Using PBEsol in Quantum ESPRESSO 7.5, we calculate the minimum direct gap of 13 crystals of three elements one at a time until we find one at 4.388 eV, within 0.100 eV. For each candidate, the formation energy is known from previous calculations, as listed below.

```
candidate          formation energy (eV/atom)
ScTlF4 (P4/mmm)                        −3.191
Zr3GeO8 (P-43m)                        −3.100
K2PtF6 (P-3m1)                         −2.161
GaAgO2 (P6_3/mmc)                      −1.301
Li4SO (P-43m)                          −1.321
ZrHfSe4 (Pc)                           −1.258
ScAlN2 (Pmc2_1)                        −1.602
NaNbO3 (P4/mbm)                        −2.569
SiPbC2 (P-4m2)                          0.741
HgPbS2 (P-4m2)                         −0.209
Mg3FeS8 (R-3)                          −0.833
ZrTiO4 (R-3m)                          −3.175
RbBrF6 (R-3)                           −1.589
```

We let earlier results guide the search. For crystals of three elements, those with a higher formation energy have mostly shown a smaller minimum direct gap.

For the first candidate, K2PtF6, the result is 2.542 eV. This falls short of the target. A candidate with a lower formation energy is needed, and ScTlF4, with a formation energy of −3.191 eV/atom, gives 4.432 eV. With this value inside the tolerance, the search is complete and this crystal is the answer.